# Which biaxial strain in the (0001) plane gives the wanted in-plane stress for Ge (P6_3/mmc)

I want the biaxial strain in the (0001) plane at which the in-plane stress of Ge (P6_3/mmc) reaches -1.38 GPa, within 0.30 GPa. I calculate it with PBE in CP2K. Runs are possible at -2, -1, +1 and +2 % only.

First run, at +1 %: 1.27 GPa.

Current result: too high. Because more stretching needs more tensile stress, the next setting is -1 %. It gives -1.56 GPa.

This is close enough to -1.38 GPa. The search ends after two runs.